The lattice parameter c of YAlO3 (R32) depends on the share of O replaced by N. Which share of O replaced by N gives 13.788 Å, within 0.010 Å? r2SCAN calculations in the unnamed plane-wave code are used to find out. Runs are available only at 0, 2.38, 4.17 and 16.67 %.

At 4.17 %, the first run gives 13.819 Å. Too high. A second run at 0 % shows which way to go. It gives 13.765 Å. A straight line through the last two runs reaches the target at about 1.8 %. The nearest setting available is 2.38 %. It gives 13.794 Å. This meets the target of 13.788 Å. No further runs.